**Search among crystals of three elements for a target volume per atom**

From 8 crystals of three elements, a crystal with a volume per atom of 12.01 Å³, within 0.50 Å³, is to be found. Candidates are calculated singly with SevenNet-l3i5 in SevenNet 0.13.0.

The candidates are listed with their known mean atomic mass.

| candidate | structure | mean atomic mass (u) |
|---|---|---|
| InCuSe2 | Pmn2_1 | 84.1 |
| Mg3CdF8 | Cmcm | 28.1 |
| CoNiRu2 | Cm | 79.9 |
| Ni2AuSn | P-6m2 | 108.3 |
| BaMgGe | half-Heusler | 78.1 |
| Fe3NiP4 | Pm | 43.8 |
| Ni2CuSn | Heusler | 74.9 |
| NiPt4Ge5 | P3m1 | 120.2 |

The choice is guided by a trend seen in earlier results for crystals of three elements: the mean atomic mass and the volume per atom mostly rise together.

1. First, BaMgGe is calculated. Its volume per atom is 33.08 Å³.
2. This is too high, so a crystal with a lower mean atomic mass is taken next: Mg3CdF8, with 28.1 u. It gives 12.48 Å³.

The search among the crystals ends here, since this one fulfils the condition.